# Search for a chosen maximum lasting d-shell moment among crystals of two elements

Which of 15 crystals of two elements has a maximum lasting d-shell moment of 2.99 μB, within 0.10 μB? The maximum lasting d-shell moment is calculated for one candidate at a time, with PBEsol+DMFT in w2dynamics. Structure relaxation was done earlier, with PBEsol. The DMFT results are for the paramagnetic state at 600 K.

Earlier calculations provide the maximum instantaneous d-shell moment of all candidates. They are collected in the table below.

```json
[
  {"candidate": "Au4Mo", "structure": "C2/m", "max. instantaneous moment of a d shell (μB)": 2.4},
  {"candidate": "Co5B2", "structure": "C2/c", "max. instantaneous moment of a d shell (μB)": 1.5},
  {"candidate": "Ni2Ir7", "structure": "P-31m", "max. instantaneous moment of a d shell (μB)": 1.1},
  {"candidate": "FeS", "structure": "NiAs type", "max. instantaneous moment of a d shell (μB)": 1.7},
  {"candidate": "NiCl3", "structure": "R-3c", "max. instantaneous moment of a d shell (μB)": 1.4},
  {"candidate": "MnNi3", "structure": "Cu3Au type", "max. instantaneous moment of a d shell (μB)": 3.5},
  {"candidate": "MnIr5", "structure": "Cmmm", "max. instantaneous moment of a d shell (μB)": 2.6},
  {"candidate": "MnAl", "structure": "P4/mmm", "max. instantaneous moment of a d shell (μB)": 2.8},
  {"candidate": "VPt4", "structure": "I4/m", "max. instantaneous moment of a d shell (μB)": 1.9},
  {"candidate": "VPt2", "structure": "Immm", "max. instantaneous moment of a d shell (μB)": 1.9},
  {"candidate": "TaFe3", "structure": "Cu3Au type", "max. instantaneous moment of a d shell (μB)": 1.9},
  {"candidate": "Ga12Mo", "structure": "Im-3", "max. instantaneous moment of a d shell (μB)": 1.7},
  {"candidate": "MnNi", "structure": "CsCl type", "max. instantaneous moment of a d shell (μB)": 3.7},
  {"candidate": "FeNi3", "structure": "Cu3Au type", "max. instantaneous moment of a d shell (μB)": 2.7},
  {"candidate": "Mn4N", "structure": "Pm-3m", "max. instantaneous moment of a d shell (μB)": 3.4}
]
```

Earlier results for crystals of two elements suggest a rule. A larger maximum instantaneous d-shell moment mostly comes with a larger maximum lasting d-shell moment. Candidates were chosen with this in mind.

The search begins with MnIr5, which gives 1.69 μB. The value is too low. The search moves to a larger maximum instantaneous d-shell moment. MnNi3, with 3.5 μB, gives 3.34 μB. A linear estimate from the last two results gives a maximum instantaneous d-shell moment of about 3.3 μB. The closest remaining crystal is Mn4N, at 3.4 μB. Its result is 3.01 μB. This crystal is therefore the one sought.